# Si3H (P-3m1): biaxial strain in the (0001) plane required for a target volume per atom

At which biaxial strain in the (0001) plane does the volume per atom of Si3H (P-3m1) come to 16.865 Å³, within 0.040 Å³? This is determined with LDA in CP2K. Runs exist for -2, -1, 0, +1 and +2 % and for no other setting.

We start at 0 %, which gives 17.205 Å³. Because stretching a crystal usually gives it more volume, a value that is too high calls for -2 %. This gives 16.759 Å³. The target lies between the results at -2 % and 0 %, so the next run is at -1 %, between them. It gives 16.982 Å³. Between the neighbouring settings -2 % and -1 % the result passes the target of 16.865 Å³, yet neither run is within tolerance. The nearest result is 16.759 Å³, from -2 %. Interpolating linearly gives about -1.5 % for the target.